The question addressed was at what share of Ge replaced by Si the formation energy of AlGaGeO5 (Pc) would be −2.4073 eV/atom, with a tolerance of 0.0200 eV/atom. It was answered by a series of MACE-MPA-0 calculations in MACE. Runs were possible only at the following settings: 0, 25, 50, 75 and 100 %.

The search began at 100 %, where the result was −2.7304 eV/atom. Because the opening run sat at an extreme of the range and its result fell short of the target, the search continued from the one side left open. Setting 75 % was tried next and yielded −2.6237 eV/atom. A linear estimate from the last two runs placed the target near 24 %. The run was made at the closest available setting, 25 %, and gave −2.4137 eV/atom. The value was within the tolerance, so the search concluded after three runs.